We want to find the thickness of a film with (110) faces at which AlP (zinc blende) has a band gap of 0.365 eV, give or take 0.040 eV. To get there we run PBEsol calculations in Quantum ESPRESSO 7.5. One thing to keep in mind is that the structures were relaxed with PBE before these calculations were done. The list of possible settings is short: 5.8, 9.7, 13.6 and 17.5 Å. Nothing outside that list can be run.

At 9.7 Å, our first calculation comes out at 0.958 eV. The result is too high, and we need a second point to know which way to move. At 13.6 Å we get 0.986 eV. That made things worse, which tells us to go the other way. At 5.8 Å we get 0.366 eV. That is within the tolerance, and the search stops after three runs.